## Determination of the pressure that sets the Fermi velocity of Ti (bcc)

The aim is to find the pressure at which Ti (bcc) has a Fermi velocity of 3.26 ×10⁵ m/s, within 0.03 ×10⁵ m/s. The Fermi velocity is calculated with PBE in VASP 6.6.1. Runs are possible only at the following settings: 0, 5, 10 and 20 GPa.

A first calculation at 0 GPa gives 2.97 ×10⁵ m/s. The first run used the outermost setting and gave a value that is too low. Only settings on one side remain, so the next run uses 10 GPa. It gives 3.25 ×10⁵ m/s. This meets the target of 3.26 ×10⁵ m/s within the tolerance, and the search is complete after two runs.